The share of Ge replaced by Si at which the volume per atom of Ge3Sn3N8 (Imm2) reaches 11.277 Å³, within 0.060 Å³, was determined by calculations with SevenNet-l3i5+D3(BJ) in SevenNet 0.13.0. Runs can only be carried out at the following settings: 0, 33.3, 66.7 and 100 %.

At 33.3 %, the first run gave 11.462 Å³. Too high a value was obtained, and one run does not show which way to go. A second run at 0 % gave 11.774 Å³. A linear estimate from the last two runs puts the target at about 53 %, so the nearest setting available, 66.7 %, was used next. It gave 11.177 Å³. The search ended without a suitable setting. The results for 33.3 % and 66.7 %, which are neighbours among the available settings, enclose the target of 11.277 Å³, yet both lie outside the tolerance. 66.7 % comes closest, at 11.177 Å³, and linear interpolation between the two gives about 55 % for the target.